# Screening films that contain germanium for a target net spin moment per atom

We searched among 15 films that contain germanium for one with a net spin moment per atom of 0.967 μB, within 0.020 μB, calculating the net spin moment per atom with LDA in CP2K for one candidate at a time. The geometries underlying these results were relaxed with PBEsol in a preceding step.

The following table gives, for each candidate, the density of states near the Fermi level known from earlier calculations.

| candidate | crystal structure | film | DOS within 0.2 eV of the Fermi level (states/eV per atom) |
|---|---|---|---|
| MnGe(001) | P2_13 | 9.4 Å | 0.698 |
| Fe5Ge3Sn2(10-10) | – | 7 Å, Sn at the surface | 0.829 |
| MnAlGe(100) | P4/nmm | 3.9 Å | 0.891 |
| FeGe(001) | P2_13 | 4.6 Å | 0.858 |
| CaMn2Ge2(100) | I4/mmm | 7.9 Å | 0.685 |
| MnNi2Ge(110) | Heusler | 4.0 Å | 0.662 |
| MnCoGe(11-20) | P6_3/mmc | 4.0 Å | 0.877 |
| MnFeGe2(100) | P2_1 | 4.6 Å | 0.718 |
| Fe3Ge(111) | Cu3Au type | 4.1 Å | 1.149 |
| MgMn2GaGe2(100) | – | 8 Å, Ga at the surface | 0.539 |
| Fe3Ge2(11-20) | P-6m2 | 3.9 Å | 1.059 |
| MgMnGe(100) | P4/nmm | 9.6 Å | 0.726 |
| Fe5Si2Ge3(10-10) | – | 7 Å, Si at the surface | 0.726 |
| MgMn2InGe2(100) | – | 8 Å, In at the surface | 0.590 |
| MgMn2ZnGe2(100) | – | 8 Å, Zn at the surface | 0.660 |

For films that contain germanium, a higher density of states near the Fermi level has mostly been found alongside a larger net spin moment per atom in earlier results, which informed the order in which candidates were examined.

We began with MnGe(001), for which the calculation yields 1.119 μB.

This is above the target, so we turned to a crystal with a lower density of states near the Fermi level, namely MgMn2ZnGe2(100) (0.660 states/eV per atom), which gives 0.870 μB.

Going by a linear estimate through the last two results, the target lies at a density of states near the Fermi level near 0.675 states/eV per atom. Among the remaining crystals, CaMn2Ge2(100) is closest with 0.685 states/eV per atom, and it gives 0.968 μB.

With agreement within the tolerance, this crystal is the one sought, found after three runs.